The aim is to find, among 12 crystals of three elements, a crystal with a mean nearest-neighbour distance of 2.47 Å, accepted within 0.03 Å. Each candidate is calculated separately with SevenNet-0, using SevenNet.

The candidates are listed below together with their mean atomic mass, which does not need to be calculated.

```json
[
  {"candidate": "ZrNF", "structure": "P4/nmm", "mean atomic mass (u)": 41.41},
  {"candidate": "In5AsP4", "structure": "Imm2", "mean atomic mass (u)": 77.29},
  {"candidate": "ZnSiN2", "structure": "R-3m", "mean atomic mass (u)": 30.37},
  {"candidate": "LuSbAs", "structure": "C2", "mean atomic mass (u)": 123.88},
  {"candidate": "LiTiO2", "structure": "R-3m", "mean atomic mass (u)": 21.70},
  {"candidate": "NbWC2", "structure": "R-3m", "mean atomic mass (u)": 75.19},
  {"candidate": "ZrTaSe2", "structure": "P-6m2", "mean atomic mass (u)": 107.53},
  {"candidate": "Nb4CrN5", "structure": "I4/mmm", "mean atomic mass (u)": 49.37},
  {"candidate": "YSc3O6", "structure": "R3", "mean atomic mass (u)": 31.98},
  {"candidate": "Rh3Pb2S2", "structure": "R-3m", "mean atomic mass (u)": 112.46},
  {"candidate": "Sc3Al2N5", "structure": "R-3m", "mean atomic mass (u)": 25.89},
  {"candidate": "BaSrO4", "structure": "C2/m", "mean atomic mass (u)": 48.16}
]
```

In earlier results for crystals of three elements, the mean nearest-neighbour distance mostly rises with the mean atomic mass, so that a higher mean atomic mass goes with a larger mean nearest-neighbour distance. The candidates are chosen accordingly. The first calculation is for Sc3Al2N5. Its mean nearest-neighbour distance comes out as 2.16 Å. Since the value is too low, a candidate with a higher mean atomic mass is chosen next. This is NbWC2, whose mean atomic mass is 75.19 u, and its result is 2.21 Å. To bring the value up, the next candidate should have a higher mean atomic mass. The choice is Rh3Pb2S2, at 112.46 u, which gives 2.49 Å. This crystal is the one that was looked for, so the search ends here.